We determine the biaxial strain in the (001) plane at which the volume per atom of SrLaCuO4 (I4mm) reaches 13.190 Å³, within 0.030 Å³, using PET-MAD-S 1.6 calculations in UPET. Calculations are available only at -3, -1.5, 0, +1.5 and +3 %.

At -1.5 %, the first calculation yields 12.887 Å³. It is known that stretching a crystal usually gives it more volume. As the result was too low, the search moved to 0 % and obtained 13.037 Å³.

The linear estimate from the last two runs places the target near +1.5 %. We run at +1.5 %, the closest available setting, and obtain 13.186 Å³. The result meets the target of 13.190 Å³ within the tolerance, ending the search after three runs.